Looking for the biaxial strain in the (110) plane that puts the mean nearest-neighbour distance of GaCuSe2 (I-42d) at 2.4241 Å to within 0.0010 Å, using SevenNet-0 calculations in SevenNet 0.13.0. The available settings are limited to -1.6, -0.8, 0, +0.8 and +1.6 %, and the answer must be sought among these.

First run at 0 %: 2.4390 Å. -1.6 % is the next setting to try, since the current value is too high and stretching a crystal usually moves its atoms apart. It comes out at 2.4246 Å. This falls within the tolerance of the target, and the search ends after two runs.